Screening films with (10-10) faces by ionisation energy

Target: an ionisation energy of 5.00 eV, within 0.07 eV. The candidates are 10 films with (10-10) faces. We run PW91 calculations in VASP, one crystal after another. The crystal structures were relaxed beforehand with PBEsol.

Earlier calculations cover the band gap of each candidate. The values are collected in this table.

\begin{tabular}{lrrr}
\hline
candidate & crystal structure & film & band gap (eV) \\
\hline
SiC(10-10) & P6\_3mc & 10.7 Å, H-capped & 2.6 \\
ZnO(10-10) & wurtzite & 8.4 Å & 1.1 \\
BeO(10-10) & wurtzite & 18.7 Å & 5.7 \\
Al2Ga3InSb6(10-10) & P31m & 19.7 Å & 0.6 \\
NaS(10-10) & P-62m & 17.6 Å & 0.3 \\
Al6SbAs3P2(10-10) & P31m & 12.0 Å & 1.6 \\
Al2S3(10-10) & R-3c & 3.5 Å & 3.0 \\
LiGaS2(10-10) & P-3m1 & 18.3 Å & 1.4 \\
Si(10-10) & P6\_3/mmc & 9.9 Å, H-capped & 0.8 \\
CdPb2SeS2(10-10) & P-3m1 & 10.7 Å & 0.6 \\
\hline
\end{tabular}

The choice is guided by earlier results for films with (10-10) faces. They show that a larger band gap mostly comes with a higher ionisation energy.

Candidate 1 is NaS(10-10). It gives 3.72 eV. Since the value is too low, we look for a larger band gap. SiC(10-10) has 2.6 eV. It gives 5.07 eV. This is the crystal the search was after. It took two runs to find it.